**Tuning the volume per atom of GaInTe2 (P-6m2) by biaxial strain in the (0001) plane**

The question is which biaxial strain in the (0001) plane brings the volume per atom of GaInTe2 (P-6m2) to 32.0 Å³, within 0.1 Å³. Each run uses PBE+D3(BJ) in GPAW 26.7.0. Only the settings -0.8, 0, +0.8 and +1.6 % are available for runs.

The search starts at +1.6 % and gets 33.1 Å³. It is known that stretching a crystal usually gives it more volume. With the current value too high, the next setting is +0.8 %, giving 32.8 Å³. The last two runs, joined by a straight line, point to about -1.33 %. -0.8 % is the closest available and gives 32.0 Å³. That is close enough to 32.0 Å³, within tolerance, so no further run is made.

The table below lists each run in the order it was made.

```json
[
  {"strain (%)": 1.6, "volume per atom (Å³)": 33.1},
  {"strain (%)": 0.8, "volume per atom (Å³)": 32.8},
  {"strain (%)": -0.8, "volume per atom (Å³)": 32.0}
]
```